Which of 11 crystals that contain copper has a Fermi velocity of 2.539 ×10⁵ m/s, within 0.100 ×10⁵ m/s? To answer this, candidates are calculated one after another with optB88-vdW in CP2K 2026.2.

Earlier calculations provide the mean nearest-neighbour distance of each candidate, as listed below.

```json
[
  {"candidate": "CuSbTe2", "structure": "R3m", "mean nearest-neighbour distance (Å)": 2.73},
  {"candidate": "AlCuAgPt", "structure": "Pmmm", "mean nearest-neighbour distance (Å)": 2.67},
  {"candidate": "CuRu", "structure": "WC type", "mean nearest-neighbour distance (Å)": 2.65},
  {"candidate": "NiCuRu", "structure": "Imm2", "mean nearest-neighbour distance (Å)": 2.57},
  {"candidate": "KCuF2", "structure": "P4/mmm", "mean nearest-neighbour distance (Å)": 2.47},
  {"candidate": "ScCu", "structure": "CsCl type", "mean nearest-neighbour distance (Å)": 2.81},
  {"candidate": "CuSbS2", "structure": "R3m", "mean nearest-neighbour distance (Å)": 2.40},
  {"candidate": "ScCuAsCl", "structure": "R3m", "mean nearest-neighbour distance (Å)": 2.48},
  {"candidate": "InCuBrCl", "structure": "Amm2", "mean nearest-neighbour distance (Å)": 2.49},
  {"candidate": "NaCuF2", "structure": "P4/mmm", "mean nearest-neighbour distance (Å)": 2.29},
  {"candidate": "CuAgF2", "structure": "P4/mmm", "mean nearest-neighbour distance (Å)": 2.40}
]
```

The choice was guided by earlier results for crystals that contain copper, among which those with a larger mean nearest-neighbour distance mostly also have a higher Fermi velocity. The first calculation, for KCuF2, gives 1.587 ×10⁵ m/s. Since the value is too low, the next candidate is InCuBrCl, with a larger mean nearest-neighbour distance of 2.49 Å. Its result is 2.471 ×10⁵ m/s. This crystal is therefore the one the search was looking for.